Among 9 single layers, find one with a minimum direct gap of 1.305 eV (tolerance 0.100 eV). Calculations: vdW-DF-C09 in SIESTA, one candidate per run.

Previous calculations provide the mean nearest-neighbour distance for each candidate, listed below.

| candidate | mean nearest-neighbour distance (Å) |
|---|---|
| MgI2 | 2.7637 |
| Sn3Se2S4 | 2.6316 |
| HfSeS | 2.5800 |
| ZnMoO4 | 1.8481 |
| Bi2Te3 | 3.1051 |
| In2SbCl | 2.8878 |
| BN | 1.4577 |
| MoO3 | 1.7784 |
| MoSnO5 | 1.8841 |

Earlier results for single layers show that a larger mean nearest-neighbour distance mostly goes with a smaller minimum direct gap, which guides the choice here. First up: MgI2, giving 3.934 eV. Above the target. A larger mean nearest-neighbour distance is tried with Bi2Te3 (3.1051 Å), which gives 1.288 eV. This crystal fits, so the search stops.